# Finding the right biaxial strain in the (110) plane for a chosen in-plane stress in GeO2 (Fd-3m)

The goal is an in-plane stress of -3.293 GPa for GeO2 (Fd-3m), give or take 0.300 GPa. The question is what biaxial strain in the (110) plane gets there. We use PBEsol calculations in GPAW to find out. Runs were possible at a fixed set of settings only. These were -2, -1, +1 and +2 %.

The first run is at +1 %. It gives 1.702 GPa.

The current value is too high. Here the physics helps, since more stretching needs more tensile stress. The next setting is therefore -2 %. It gives -3.341 GPa.

That is within the tolerance, and the search ends.